To find a crystal with an ionisation energy of 7.9 eV, within 0.1 eV, among 12 films that contain titanium, the candidates are calculated successively with PBEsol in ABINIT.

Previous calculations supply the following values of the band gap for the candidates.

| candidate | crystal structure | film | band gap (eV) |
|---|---|---|---|
| MgTiAu2Ge2(11-20) | R3m | 4.3 Å | 0.227 |
| Ti3S2O4(001) | – | 7 Å, S at the surface | 1.077 |
| Ti2SeO3(101) | – | 10 Å, Se at the surface | 0.874 |
| Ti2SO3(101) | – | 10 Å, S at the surface | 1.520 |
| TiSiC2(11-20) | R3m | 9.5 Å | 0.756 |
| Ti3Se2O4(001) | – | 7 Å, Se at the surface | 0.630 |
| HfTiO4(100) | C2 | 9.7 Å | 3.059 |
| RbTiPBr2(11-20) | P-6m2 | 4.2 Å | 0.611 |
| TiO2(10-11) | P3_121 | 7.8 Å | 3.429 |
| BaTiAg2Se4(001) | I222 | 8.4 Å | 1.103 |
| TiSnS4(110) | – | 8 Å, S at the surface | 0.583 |
| BaTiS4(110) | C2/c | 12.7 Å | 1.283 |

Previous results for films that contain titanium indicate that the ionisation energy is mostly higher where the band gap is larger. This relation informs the selection.

The first calculation, for Ti3Se2O4(001), gives an ionisation energy of 6.2 eV.

Since the value falls short of the target, the next candidate should have a larger band gap. The choice falls on Ti2SO3(101) (1.520 eV), which gives 7.2 eV.

Being too low, this value points to a crystal with a larger band gap. HfTiO4(100), with 3.059 eV, is calculated next and gives 7.7 eV.

To raise the result, the search moves to a larger band gap, selecting TiO2(10-11) (3.429 eV). The value obtained is 7.9 eV.

This identifies the crystal sought, and the search concludes after four runs.